**Setting the Drude plasma energy of ZrN (rock salt) by adjustment of shear strain between [110] and [001]**

The objective is a Drude plasma energy of 8.975 eV for ZrN (rock salt), to within 0.005 eV, by adjusting the shear strain between [110] and [001]. Each run is a PBEsol calculation in SIESTA 5.4.2. Calculations are available only at the following settings: 0, +0.75, +1.5 and +2.25 %.

An initial run is made at 0 % and gives 9.035 eV.
With the first run at the limit of the range giving too high a value, the remaining settings all lie on one side of it. Of these, +0.75 % is taken next. The result is 9.010 eV.
A linear estimate from the last two runs places the target near +1.80 %. The run is therefore made at +1.5 %, the closest available setting, and gives 8.978 eV.
The result agrees with the target of 8.975 eV within the tolerance, so no further runs are needed.

For reference, the complete set of runs is tabulated below in the sequence in which they were carried out.

```
strain (%),Drude plasma energy (eV)
0,9.035
0.75,9.010
1.5,8.978
```